Which of 16 crystals that contain aluminium has a volume per atom of 33.2 Å³, within 0.8 Å³? The volume per atom is calculated for one candidate at a time, with PBE in GPAW.

The mean atomic mass is known for all candidates. It is listed below.

| candidate | structure | mean atomic mass (u) |
|---|---|---|
| Al3Sb2As | P3m1 | 66.56 |
| YAlAu | half-Heusler | 104.29 |
| MgAl2GeC | P3m1 | 32.58 |
| AlBP2 | P3m1 | 24.93 |
| La2AlFeS6 | P4/mmm | 55.30 |
| La2AlPtSn2 | Imm2 | 122.88 |
| Sc2AlBi3 | P-6m2 | 123.97 |
| Lu2Y3AlO9 | P31m | 52.51 |
| Ba3Al3Si2Ge | R32 | 69.08 |
| Mn3Al | Fm-3m | 47.95 |
| Al2Pd | antifluorite | 53.46 |
| AlGaBi2 | P3m1 | 128.67 |
| Al2NiW | Heusler | 74.12 |
| AlInAsP | P3m1 | 61.92 |
| AlGa2InSb4 | P-4m2 | 96.04 |
| SrTiAl2O6 | Imm2 | 28.54 |

We choose candidates using a trend in earlier results for crystals that contain aluminium. In these, the volume per atom is mostly larger when the mean atomic mass is higher.

First, La2AlFeS6 is calculated. The result is 20.0 Å³. The value falls short of the target. La2AlPtSn2, whose mean atomic mass is higher at 122.88 u, is calculated next. It gives 26.9 Å³. Since the value is too low, we move to a higher mean atomic mass. The candidate is AlGaBi2 (128.67 u), which gives 33.3 Å³. With 33.3 Å³, AlGaBi2 meets the target. In total, three runs were made.